### Finding the pressure that gives SrAl2PbO6 (P4/mmm) a chosen lattice parameter a

My aim was to find the pressure for which the lattice parameter a of SrAl2PbO6 (P4/mmm) comes to 3.789 Å with an accuracy of 0.002 Å. I did this with r2SCAN in VASP 6.6.1. Runs were possible only at 0, 1.5, 3 and 6 GPa, so I had to choose from these values.

For a starting point I chose 6 GPa. This gave 3.746 Å.

The value so far was too low. Since pressure usually shortens the lattice parameters, I moved to 1.5 GPa, which gave 3.777 Å.

I drew a straight line through my last two results, which crosses the target near -0.2 GPa. The nearest setting available was 0 GPa, giving 3.788 Å.

That is close enough to the target of 3.789 Å, and the search ended after three runs.